Out of 10 crystals that contain platinum, one is sought whose shear modulus equals 19 GPa within 2 GPa. The shear modulus is computed candidate by candidate with SevenNet-l3i5 in SevenNet.

Earlier calculations give the volume per atom of each candidate. The values are listed below.

| candidate | volume per atom (Å³) |
|---|---|
| Nb2NiPtSi2 (P2_1/m) | 14.56 |
| MnFe2Ni5Pt4 (Pmmm) | 12.97 |
| Ti2CuPt (P4/mmm) | 15.22 |
| Fe3Co10Pt (P3m1) | 11.14 |
| Ni2PdPtIr4Si8 (Cm) | 14.18 |
| MnNi9Pt2 (P-3m1) | 11.75 |
| CoPt (WC type) | 13.71 |
| CdPtCl6 (R-3) | 23.46 |
| FeNi6Pt (P4/mmm) | 11.43 |
| PdPtSi (Pm) | 14.66 |

For crystals that contain platinum, the shear modulus has mostly decreased as the volume per atom increased in earlier results. The choice of the next candidate follows this pattern.

For the first candidate, PdPtSi, the shear modulus is 27 GPa.

The target lies below this value. The next crystal should have a larger volume per atom, and Ti2CuPt, at 15.22 Å³, is chosen. Its result is 19 GPa.

This is the crystal that was looked for. No further candidate needs to be examined.